This entry determines, by PBEsol calculations in Quantum ESPRESSO 7.5, the biaxial strain in the (0001) plane at which Al4C3 (R-3m) attains an electronic permittivity of 8.066 within 0.008. Only the settings -1, -0.5, 0, +0.5 and +1 % are open to calculation.

The first run, at +1 %, gives 8.187.
The first run used a setting at one end of the available range, and its result was too high. Only the settings on one side of it are left, so I run 0 % next. It gives 8.105.
Drawing a straight line through the two latest results, I expect the target at roughly −0.48 %. The nearest setting I can use is −0.5 %. It gives 8.068.
This result lies close enough to 8.066, and the search ends after three runs.

All runs mentioned above appear in the following table in the order of their making.

```
strain (%)  electronic relative permittivity
1                                      8.187
0                                      8.105
−0.5                                   8.068
```